**Finding a crystal with the wanted volume per atom among crystals of the CsCl type**

We have 10 crystals of the CsCl type and want the one whose volume per atom is 23.2 Å³, give or take 0.4 Å³. Using BLYP+D3(BJ) in the unnamed plane-wave code, we compute the volume per atom candidate by candidate.

We start from the known mean atomic mass of each candidate:

```
candidate  mean atomic mass (u)
InPd                        111
PbTe                        167
TiNi                         53
AlRu                         64
TiPd                         77
HfPd                        142
AlNi                         43
NaCl                         29
CuPd                         85
AlCu                         45
```

We can use a trend from earlier results. For crystals of the CsCl type, the volume per atom is mostly larger where the mean atomic mass is higher.

First up is InPd, with a volume per atom of 17.4 Å³.

Below the target, so we choose HfPd, whose mean atomic mass of 142 u is higher, and obtain 17.8 Å³.

Since the result is below the target, we pick PbTe, with a higher mean atomic mass of 167 u. Result: 33.9 Å³.

Let's close this search. Our rule and the runs so far tell us the right crystal should sit between 142 u and 167 u in mean atomic mass. There is no remaining candidate in that interval. Of everything we computed, HfPd came closest, with 17.8 Å³.